Among 13 crystals of space group Imm2 that contain sulfur, we look for a crystal whose formation energy equals −0.3855 eV/atom within 0.0200 eV/atom. Each candidate is calculated in turn with PBEsol in GPAW 26.7.0.

We collect the volume per atom of the candidates, taken from earlier calculations, in the following table.

```
candidate    volume per atom (Å³)
Cs4SnTeS3                   40.00
Cd3Se2S                     26.82
Cd2HgSeS2                   26.01
ZnHg2Te2S                   28.96
Cd3TeSeS                    28.63
MgZn2S3                     20.31
In4Cu4Se5S3                 22.83
Sc4Cu4Se7S                  23.16
CsAgP2S6                    28.64
Sc2GeTe2SeS                 24.86
Zn2CdS3                     20.85
AlGaTeS2                    25.18
Cd2PbS3                     27.53
```

For crystals of space group Imm2 that contain sulfur, earlier results link a larger volume per atom to a higher formation energy in most cases, which directs the search. Starting with ZnHg2Te2S, we find a formation energy of −0.2669 eV/atom. Since the result is too high, the next candidate has a smaller volume per atom. For Cd3Se2S (26.82 Å³), we obtain −0.5872 eV/atom. The last two results place the target at a volume per atom of about 28.17 Å³ on a straight line. Nearest among the remaining crystals is Cd3TeSeS (28.63 Å³), which gave −0.5065 eV/atom. The value falls short of the target, and we choose CsAgP2S6, whose volume per atom is larger at 28.64 Å³. It gives −0.3942 eV/atom. The result identifies this crystal as the one sought.